Using PET-OMAD-S in UPET 0.3.1, we calculate the transverse speed of sound of 10 crystals of three elements one at a time until we find one at 3.376 km/s, within 0.100 km/s.

We start from the mean nearest-neighbour distance of each candidate, which earlier calculations provide:

```
candidate,structure,mean nearest-neighbour distance (Å)
ZnHgS2,P4/mmm,2.62
Ti4NbN5,R-3m,2.11
WMoO6,P2_1/m,1.82
Mg5ZnTe6,P31m,2.72
HfTiC2,P4/mmm,2.23
InAgAu2,P3m1,2.86
Ca3Tl2Cd,P-3m1,3.27
SiGe5N8,I-4,1.81
NbGaO4,P2/c,1.92
CaCdO2,P4/mmm,2.36
```

Within crystals of three elements, earlier results link a larger mean nearest-neighbour distance to a lower transverse speed of sound in most cases. This relation shapes the choice of candidates. We started with WMoO6, which gives 3.805 km/s. The target lies lower, so we went to a crystal with a larger mean nearest-neighbour distance: NbGaO4, at 1.92 Å, which gives 3.529 km/s. A straight line through the last two results puts the target at a mean nearest-neighbour distance of about 1.98 Å. Of the remaining candidates, Ti4NbN5 (2.11 Å) comes nearest, and it gives 5.021 km/s. This is a step away from the target. Ti4NbN5 does not follow the rule of thumb, so the mean nearest-neighbour distance cannot be the whole story. Since the value is too high, we picked Mg5ZnTe6, which has a larger mean nearest-neighbour distance of 2.72 Å. The result is 1.745 km/s. Drawing a straight line through the last two results, we expect the target at a mean nearest-neighbour distance of roughly 2.42 Å. CaCdO2, with 2.36 Å, is the nearest remaining candidate and gives 3.311 km/s. With this value inside the tolerance, the search is complete and this crystal is the answer.